Calculations with rev-vdW-DF2, carried out in Quantum ESPRESSO 7.5 for one candidate after another, are used to find which of 10 crystals of space group R-3 has a minimum direct gap of 3.7 eV within 0.1 eV.

For every candidate the mean nearest-neighbour distance is already known from earlier calculations. The table below collects these values.

```json
[
  {"candidate": "Se", "mean nearest-neighbour distance (Å)": 2.4329},
  {"candidate": "InGeTe3", "mean nearest-neighbour distance (Å)": 2.6591},
  {"candidate": "PbPTe3", "mean nearest-neighbour distance (Å)": 2.6185},
  {"candidate": "AgBiP2Se6", "mean nearest-neighbour distance (Å)": 2.3515},
  {"candidate": "S", "mean nearest-neighbour distance (Å)": 2.0955},
  {"candidate": "SbI3", "mean nearest-neighbour distance (Å)": 3.0307},
  {"candidate": "CdSnP2S6", "mean nearest-neighbour distance (Å)": 2.2042},
  {"candidate": "GeBiTe3", "mean nearest-neighbour distance (Å)": 2.7003},
  {"candidate": "CdPSe3", "mean nearest-neighbour distance (Å)": 2.3409},
  {"candidate": "GeSiO3", "mean nearest-neighbour distance (Å)": 1.8285}
]
```

For crystals of space group R-3, earlier results link a larger mean nearest-neighbour distance to a smaller minimum direct gap in most cases. The choice of the next candidate follows this rule.

The search starts with S. Its minimum direct gap is 1.9 eV. With the last value too low, GeSiO3 is taken next, as its mean nearest-neighbour distance (1.8285 Å) is smaller. The calculation yields 3.7 eV. Here the target of 3.7 eV is met, and the crystal in question has been found after two runs.